## Which of the crystals that contain nickel has the maximum zone-centre phonon frequency without LO shift I was after

Here the goal is a maximum zone-centre phonon frequency without LO shift of 210 cm⁻¹, to within 7 cm⁻¹, among 12 crystals that contain nickel. I did the calculations one by one with MACE-MPA-0 in MACE.

From earlier calculations I already had the mean nearest-neighbour distance of each candidate:

| candidate | structure | mean nearest-neighbour distance (Å) |
|---|---|---|
| Ni2CuAg | F-43m | 2.565 |
| Mn2Ni3Cu3 | P-4m2 | 2.570 |
| Al2NiAg | R-3m | 2.564 |
| Ni3RuSi3Ge | Pm | 2.347 |
| Ni3S2 | R32 | 2.234 |
| Al3NiPtIr | P4mm | 2.563 |
| Al3InNi2 | Fmm2 | 2.522 |
| FeNiPt2 | Pmmm | 2.662 |
| Ni5Pt | P2/m | 2.500 |
| Zr2HfNiSi4 | Pm | 2.484 |
| Al2NiCuRu | I4mm | 2.480 |
| MnFeNiCu | Pmmm | 2.566 |

Among crystals that contain nickel, a larger mean nearest-neighbour distance has mostly gone with a lower maximum zone-centre phonon frequency without LO shift in earlier results. I relied on that when picking candidates.

The first candidate is MnFeNiCu, and its maximum zone-centre phonon frequency without LO shift comes out as 271 cm⁻¹.

This is too high, so a crystal with a larger mean nearest-neighbour distance is next: FeNiPt2, with 2.662 Å. It gives 207 cm⁻¹.

So this is the crystal I was looking for.